Aim: find the thickness of a film with (11-20) faces at which CdTe (wurtzite) has a band gap of 1.74 eV, within 0.04 eV, using PBE+D3(BJ) in Quantum ESPRESSO. Before these calculations, the crystal structures had been relaxed with PBE. Calculations can be done at 4.7, 7, 9.3 and 11.6 Å and at no other settings.

The search starts at 11.6 Å, which gives 1.40 eV. The opening run took the outermost setting and fell short of the target. This leaves a single direction open. Moving to 7 Å gives 1.75 eV. With this result inside the tolerance, the search is complete.